The pressure is sought at which the longitudinal speed of sound of LiCl (rock salt) comes to 5.37 km/s, to within 0.07 km/s. Runs use PBE with Quantum ESPRESSO. Calculations are available only at 0, 2.5, 5 and 7.5 GPa.

The search begins at 2.5 GPa with a result of 5.90 km/s. This is too high, and one run does not show which way to go, so a second run is made at 5 GPa. It gives 6.33 km/s.

A linear estimate through the last two points gives about -0.6 GPa, so the next run is at 0 GPa. It yields 5.35 km/s. With this run the target of 5.37 km/s is reached within the tolerance, after three runs in all.